Using LDA in SIESTA, I went through 8 crystals that contain aluminium one at a time to find one with an effective hole mass of 0.26 mₑ, allowing 0.05 mₑ. All structures had been relaxed with HSE06 first, and the calculations here were done on those.

Earlier calculations had given the band gap for every candidate, listed below.

| candidate | band gap (eV) |
|---|---|
| Mg2AlAgS4 (Ama2) | 1.38 |
| Li2AlGaSe4 (I-4) | 2.49 |
| MgAlNO (Pmc2_1) | 2.92 |
| AlGaAg2Se4 (I-4) | 0.74 |
| AlGaCu2Se4 (I-4) | 0.60 |
| AlCdNO (Pmc2_1) | 0.80 |
| AlHgNO (Pmma) | 2.20 |
| Al2GaBiO6 (R3) | 2.55 |

Among crystals that contain aluminium, earlier results showed band gap and effective hole mass mostly rising together: a larger band gap usually meant a larger effective hole mass. This guided the choice.

The search began with MgAlNO, for which I got 1.39 mₑ. Since the value was too high, I went for AlCdNO, with a smaller band gap of 0.80 eV. It came out at 1.02 mₑ. That was too high, so I took a crystal with a smaller band gap next: AlGaCu2Se4, with a band gap of 0.60 eV. It gave 0.24 mₑ. That was within the tolerance of the target, so this crystal was the one I was looking for.